**Tuning the maximum zone-centre vibration frequency of SiC (wurtzite) by share of C replaced by Ge**

This study addressed the share of C replaced by Ge required for a maximum zone-centre vibration frequency of 509.75 cm⁻¹ in SiC (wurtzite), within 50.00 cm⁻¹. The maximum zone-centre vibration frequency was calculated with PET-OMat-S using UPET. Only the settings 0, 16.7, 50, 83.3 and 100 % were available for the calculations.

The first run, at 50 %, gave 739.21 cm⁻¹.

The first value was too high. To find the direction of change, a run at 0 % was added, yielding 824.14 cm⁻¹.

Since the last change led away from the target, we reversed the direction to 83.3 % and obtained 652.45 cm⁻¹.

The previous step moved toward the target without reaching it. A run further along, at 100 %, yielded 397.63 cm⁻¹.

No available setting met the target. The target of 509.75 cm⁻¹ lay between the results for 83.3 % and 100 %, which are neighbouring settings, but neither result fell within the tolerance. The closest was 100 %, with 397.63 cm⁻¹. Linear interpolation between the two results placed the target at about 93 %.